Finding a given longitudinal speed of sound among crystals that contain calcium

To find which of 14 crystals that contain calcium comes within 0.1 km/s of a longitudinal speed of sound of 7.3 km/s, I ran PET-OMat-S in UPET 0.3.1 for one candidate at a time.

Below is the mean nearest-neighbour distance of each candidate, taken from earlier calculations.

```
candidate,mean nearest-neighbour distance (Å)
CaHfPN (R3m),2.4496
CaAlIn (Imma),3.0875
CaZn4Pd (Cmmm),2.7106
CaMnO3 (R-3),2.0109
Ca3GeP (Pm-3m),2.9194
CaLiAs (P-6m2),2.7187
SrCaRu2O6 (Fm-3m),2.1346
CaZnCd2O4 (P3m1),2.1412
CaGa2 (cubic Laves),2.9880
CaTlF3 (cubic perovskite),2.4426
SrCaTaAlO6 (F-43m),2.0901
SrCa (R-3m),4.0883
Ca2AlPd2 (Fdd2),2.7404
CaYFe2O5 (P4/mmm),2.1091
```

For crystals that contain calcium, earlier results show a lower longitudinal speed of sound mostly in those with a larger mean nearest-neighbour distance. The search follows this.

The search begins with SrCa, whose longitudinal speed of sound is 3.1 km/s. The result is below the target, so I took CaZnCd2O4, with a smaller mean nearest-neighbour distance of 2.1412 Å. It gives 4.8 km/s. Below the target. CaMnO3 has a smaller mean nearest-neighbour distance, 2.0109 Å, and gives 7.3 km/s. This crystal is the one being sought, so the search ends after three runs.